Out of 14 crystals of three elements, which one comes to a minimum direct gap of 4.578 eV, within 0.100 eV? We check the candidates one after another with SCAN in VASP. These calculations start from structures that had already been relaxed with another method, PBEsol. Each candidate's mean atomic mass is known in advance, as the table shows:

```
candidate          mean atomic mass (u)
ZrWO5 (I4mm)                       50.7
AlBiO3 (R3m)                       56.8
ZnGa2S4 (I-4)                      47.6
NaScO2 (I4_1/amd)                  25.0
Al5In2As7 (I-4m2)                  63.5
Mg2SeS (R3m)                       39.9
HfGeO4 (P-4m2)                     52.5
Cd4HgTe5 (Cm)                     128.8
Ca3SbN (Pm-3m)                     51.2
SnSiO4 (C2)                        35.1
HfTi3O8 (C2/m)                     37.5
LiNbO3 (R3c)                       29.6
Zr5SiN8 (F-43m)                    42.6
Al2BN3 (P3m1)                      17.8
```

The choice is guided by a pattern seen earlier in crystals of three elements. Those whose mean atomic mass is higher mostly have a smaller minimum direct gap. HfTi3O8 goes first, and its minimum direct gap comes out at 2.371 eV. The value lies below the target. A crystal with a lower mean atomic mass should help, so Al2BN3 (17.8 u) is next, giving 4.624 eV. With 4.624 eV, Al2BN3 is within range of 4.578 eV, and the search ends after two runs.